# Searching crystals that contain zirconium for a wanted density

We want to find which of 12 crystals that contain zirconium has a density of 5.700 g/cm³, within 0.100 g/cm³. We calculate the density for one candidate at a time with PBEsol in Quantum ESPRESSO 7.5.

The following table gives the mean atomic mass for each candidate, which is known before the search.

| candidate | structure | mean atomic mass (u) |
|---|---|---|
| Zr2Ir | I4/mcm | 125 |
| ZrTi2VC4 | C2/m | 36 |
| ZrTiSnPb3O9 | Pm | 68 |
| Zr3NbC4 | R-3m | 52 |
| La4Zr2HfO12 | R-3 | 58 |
| Zr4Al2CO | P-3m1 | 56 |
| Sr2ZrSnO6 | P4/mmm | 48 |
| ZrTiPb2O6 | Fm-3m | 65 |
| ZrPdGe | half-Heusler | 90 |
| Li2ZrWO6 | R3 | 38 |
| ZrTaTe2Se2 | P2/m | 114 |
| BaSrZrHfO6 | P4/mmm | 59 |

For crystals that contain zirconium, earlier results link a higher mean atomic mass to a higher density in most cases, and this guides the choice. We start with La4Zr2HfO12, whose density comes out at 7.190 g/cm³. This is above the target, so we pick a crystal with a lower mean atomic mass next: Li2ZrWO6, with a mean atomic mass of 38 u. It gives 5.984 g/cm³. Because the result is too high, we move to a lower mean atomic mass and choose ZrTi2VC4 (36 u). Its result is 5.754 g/cm³. This matches 5.700 g/cm³ within the tolerance, so the search ends here after three runs.